A target minimum direct gap of 1.499 eV, with a tolerance of 0.030 eV, is set for CsRbPtCl6 (F-43m). The required pressure is located by calculations with PBEsol in VASP 6.6.1. Runs are possible only at the following settings: 0, 2, 4 and 8 GPa.

The search is started at 8 GPa, where 1.294 eV is obtained.

The first run was made at one end of the available settings, and its value was too low. Only settings on one side remain, so 4 GPa was run next. It gave 1.502 eV.

This is within the tolerance, and the search ends after two runs.

Exactly 1.499 eV is estimated, by interpolation, to be reached at about 4.06 GPa.